Maximum zone-centre phonon frequency without LO shift across crystals with the half-Heusler structure

Among 11 crystals with the half-Heusler structure, I searched for one with a maximum zone-centre phonon frequency without LO shift of 259.33 cm⁻¹, within 6.00 cm⁻¹. The calculations used LDA in GPAW 26.7.0, one candidate per run.

I looked up the mean nearest-neighbour distance for each candidate in earlier calculations. The table below lists them.

| candidate | mean nearest-neighbour distance (Å) |
|---|---|
| HfPdSi | 2.58 |
| LiZnP | 2.43 |
| MgCuSn | 2.63 |
| ZrRhAs | 2.60 |
| TiPdGe | 2.53 |
| LiZnSb | 2.69 |
| LiZnAs | 2.51 |
| TiCoBi | 2.55 |
| LiZnN | 2.08 |
| AlGaAu | 2.59 |
| ScRhS | 2.52 |

Earlier results tell us something about crystals with the half-Heusler structure. When the mean nearest-neighbour distance is larger, the maximum zone-centre phonon frequency without LO shift is mostly lower. I relied on that.

The search began with ZrRhAs. That gives 232.85 cm⁻¹. The value is too low. Next came TiCoBi, with a smaller mean nearest-neighbour distance of 2.55 Å. That gives 250.09 cm⁻¹. From the last two runs, a linear estimate gives a mean nearest-neighbour distance of roughly 2.52 Å. ScRhS has 2.52 Å, the nearest of those left. The result is 263.21 cm⁻¹. That settles it, after three runs in total.